Finding the strain along [100] under uniaxial stress that gives LaYAl2O6 (I-42m) a target band gap

The question here is at which strain along [100] under uniaxial stress the band gap of LaYAl2O6 (I-42m) reaches 3.63 eV, within 0.01 eV, and we answer it with PBE calculations in VASP 6.6.1. Because runs can only be done at -1.6, -0.8, 0, +0.8 and +1.6 %, the question has to be settled at one of these settings.

The search begins at 0 %, where the value is 3.68 eV. That is above the target. To see which way the value moves, we also ran at -1.6 % and obtained 3.57 eV. Drawing a straight line through the last two results puts the target near -0.73 %, so we run at -0.8 %, the closest setting available, and get 3.63 eV. That is close enough to the target of 3.63 eV, and no further runs are needed.